Here the task is to find which share of Zn replaced by Cd gives MgZn4O5 (Cm) an effective hole mass of 0.375 mₑ, within 0.020 mₑ, and PBE+D3(BJ) calculations in CP2K 2026.2 do the work. All crystal structures had been relaxed with PBEsol before these calculations were run. Now, runs can be done at 0, 25, 50 and 75 %, but not at any other setting.

First we try 25 %. That gives 0.491 mₑ.

Too high, but one run alone doesn't show the direction, so we try 0 % next and get 0.561 mₑ.

A straight line through the last two runs reaches the target at about 66 %. The nearest setting we can use is 75 %, and it gives 0.255 mₑ.

Following a straight line through the last two results lands us near 46 %. Running at the closest setting, 50 %, we get 0.376 mₑ.

That is close enough, and with four runs made the search is finished.

The following table lists each of these runs, from the first one to the last.

\begin{tabular}{lr}
\hline
share replaced (\%) & hole mass (mₑ) \\
\hline
25 & 0.491 \\
0 & 0.561 \\
75 & 0.255 \\
50 & 0.376 \\
\hline
\end{tabular}